## Dependence of the uniaxial stress of NiCuAg4Sn2 (Pm) on strain along [100] under uniaxial stress

The target is a uniaxial stress of -0.33 GPa for NiCuAg4Sn2 (Pm), within 0.03 GPa. The corresponding strain along [100] under uniaxial stress is located by a sequence of PET-OMat-S calculations in UPET 0.3.1. Calculations can be carried out only at -1, -0.5, +0.5 and +1 %.

At -0.5 %, the first calculation yields -0.16 GPa.

The current value is too high. It is known that more stretching needs more tensile stress. The search therefore moves to -1 %, which yields -0.31 GPa. With this result inside the tolerance, the search ends.